For AlP (zinc blende), we search for the pressure that yields an isotopically pure lattice thermal conductivity at 300 K of 86.08 W/(m K) within 0.08 W/(m K), running PBEsol calculations in VASP 6.6.1. We restrict the runs to 0, 0.5, 1 and 1.5 GPa, and no intermediate settings are computed.

The first run, at 0 GPa, gives 85.35 W/(m K). Because the opening run already sits at the end of the range and falls short of the target, the search can only continue in one direction. The next run uses 0.5 GPa and yields 86.09 W/(m K). This meets the target of 86.08 W/(m K) within the tolerance, so no further runs are needed. An interpolation between the runs locates exactly 86.08 W/(m K) near 0.493 GPa.